We are looking for an effective hole mass of 2.04 mₑ, within 0.03 mₑ, among 10 crystals of space group C2. The effective hole mass is calculated for one crystal at a time, with LDA in VASP 6.6.1. The atomic positions and cell shapes were taken from a relaxation with PBEsol.

We start from the band gap of the candidates, which earlier calculations provide:

| candidate | band gap (eV) |
|---|---|
| HfZnSi2O7 | 3.98 |
| ZnSi2SnO7 | 3.07 |
| Hf2CO6 | 3.90 |
| LaYTa2O8 | 3.90 |
| Si3GeO8 | 4.48 |
| SnC2O6 | 2.64 |
| BaLaBiI8 | 1.12 |
| LaLuTa2O8 | 3.84 |
| ScGaSi2O7 | 4.10 |
| ScInSi2O7 | 3.57 |

Among crystals of space group C2, a larger band gap has mostly gone with a larger effective hole mass in earlier results, which tells us where to look.

As a first try we take Si3GeO8. The calculated effective hole mass is 2.40 mₑ.

Since the result exceeds the target, the next candidate has a smaller band gap. This is LaLuTa2O8 (3.84 eV), which gives 2.01 mₑ.

So this crystal is the one we were looking for.